Finding the pressure that gives GaAs (zinc blende) the wanted width of the top valence band

We want to find the pressure at which GaAs (zinc blende) has a width of the top valence band of 4.12 eV, within 0.06 eV. The runs are done with PBE in the unnamed plane-wave code. Keep in mind that calculations are available only at 0, 0.9, 2.1, 4.5, 9, 15, 22.5 and 30 GPa, so the answer has to be one of these settings.

The first run, at 9 GPa, gives 3.65 eV. Too low. To learn which direction helps, we make a second run at 2.1 GPa and obtain 3.26 eV. A linear estimate from the last two points puts the target near 17.32 GPa. We take the closest setting, 15 GPa, and obtain 3.94 eV. Continuing in the same direction to 22.5 GPa, we find 4.24 eV. The search ends without a match. The neighbouring settings 15 GPa and 22.5 GPa give results on either side of 4.12 eV, and both fall outside the tolerance. Of the two, 22.5 GPa comes closest, at 4.24 eV. Interpolating linearly between them puts the target at about 19.50 GPa.